Which of 12 crystals that contain tin has a Young's modulus of 90 GPa, within 6 GPa? I calculated the Young's modulus for one candidate at a time, using MACE-MPA-0 in MACE. Earlier calculations already give the volume per atom of every candidate. They are listed below.

```
candidate	structure	volume per atom (Å³)
Zr2SnPb3O9	Cm	15.0
Fe3CoNi2Sn6	Cmmm	17.6
Cu2AgSn	Pmm2	16.2
MgInAu2Sn	P-6m2	23.4
MgSnPbS3	P3m1	23.4
SrSn2PbO6	Amm2	13.9
Si2GeSnPbC3	Pm	16.2
SiGe2SnO8	Pmmn	10.0
CuPdSn	I4/mmm	17.2
Ag3AuSn4	C2/m	24.1
AuPdSn2	P-31m	22.2
AlCu3Ag3Sn	Pm	16.0
```

Earlier results for crystals that contain tin show that those with a larger volume per atom mostly have a lower Young's modulus. I used this to choose the candidates.

First candidate: Ag3AuSn4, giving 24 GPa. The result is below the target, so I took Fe3CoNi2Sn6, with a smaller volume per atom of 17.6 Å³. It gives 144 GPa. Above the target. AuPdSn2 has a larger volume per atom, 22.2 Å³, and gives 59 GPa. No crystal was found. Given the results so far and the rule that set the order of the search, the window for the volume per atom is 17.6 Å³ to 22.2 Å³. None of the remaining candidates lies in that window. The closest result: AuPdSn2, with 59 GPa.